The aim is to find the biaxial strain in the (001) plane at which Ga5SbAs2P2 (I-4m2) has a volume per atom of 23.27 Å³, within 0.04 Å³. Method: PBEsol in VASP 6.6.1. Calculations can be done at 0, +1.2, +2.4 and +3.6 % and at no other setting.

The first run, at 0 %, gives 22.68 Å³. The current value is too low. It is known that stretching a crystal usually gives it more volume. This points to +1.2 %, and the run there gives 22.97 Å³. A straight line through the last two runs reaches the target at about +2.4 %. The nearest available setting is +2.4 %, which gives 23.25 Å³. The result lies within the tolerance, so no further run is needed.

For reference, the runs above are listed here in the order they were done.

\begin{tabular}{lr}
\hline
strain (\%) & volume per atom (Å³) \\
\hline
0 & 22.68 \\
1.2 & 22.97 \\
2.4 & 23.25 \\
\hline
\end{tabular}